Screening crystals that contain selenium for a target band gap

Among 9 crystals that contain selenium, I look for one with a band gap of 0.618 eV, within 0.030 eV, calculating one candidate at a time with PBEsol in Elk. For the structures, I rely on relaxations done with rev-vdW-DF2 before the present calculations. For each candidate, the mean atomic mass is already known. The table gives it.

```
candidate  structure  mean atomic mass (u)
MgSnSe2         P4mm                  75.2
WMoSe4         P-6m2                  99.3
Ga2Ge2Se5      P-3m1                  75.5
HfSeS           P3m1                  96.5
NbMoSe4        P-6m2                  84.1
ZrSeS           P3m1                  67.4
MoSeS           P3m1                  69.0
TaMoSe4        P-6m2                  98.8
TiSeS           P3m1                  53.0
```

I let earlier results for crystals that contain selenium guide the choice. In those, the band gap is mostly larger where the mean atomic mass is higher.

1. First comes NbMoSe4. Its band gap is 0.000 eV.
2. That is too low, so I take a crystal with a higher mean atomic mass next: TaMoSe4, whose mean atomic mass is 98.8 u. It gives 0.000 eV.
3. The result falls short, so a crystal with a higher mean atomic mass comes next. For WMoSe4 (99.3 u) I get 0.858 eV.

After three runs, the search ends without a match. The results so far and the rule behind the search point to a crystal with a mean atomic mass between 98.8 u and 99.3 u, but none of the untried candidates lies in that range. The closest value comes from WMoSe4, at 0.858 eV.